Searching crystals of space group Cmmm that contain ruthenium for a wanted density

Which of 13 crystals of space group Cmmm that contain ruthenium has a density of 9.30 g/cm³, within 0.10 g/cm³? The density was calculated with PBEsol in CP2K, one candidate at a time.

The candidates are listed below together with their mean atomic mass, which was already available.

| candidate | mean atomic mass (u) |
|---|---|
| TaRu3O8 | 51 |
| NbRuO4 | 43 |
| Ru3PbO8 | 53 |
| Co3RuSi8 | 42 |
| La3Al2RuO9 | 48 |
| IrRu3O8 | 52 |
| RuWO4 | 58 |
| NbRu3O8 | 44 |
| Ru3WO8 | 51 |
| Ti2TaRu3 | 97 |
| TiRuO4 | 35 |
| Ti2NbRu3 | 82 |
| TaRuO4 | 58 |

Earlier results for crystals of space group Cmmm that contain ruthenium show that those with a higher mean atomic mass mostly have a higher density. This guides the choice of the next candidate. The first candidate is TaRu3O8, whose density comes out at 7.87 g/cm³. The result lies below the target. We therefore moved to a higher mean atomic mass and tried RuWO4 (58 u), which gives 9.00 g/cm³. Since the value is too low, the next candidate should have a higher mean atomic mass. That is Ti2NbRu3, at 82 u, and it yields 9.31 g/cm³. The search is finished: this is the crystal that was sought, found after three runs.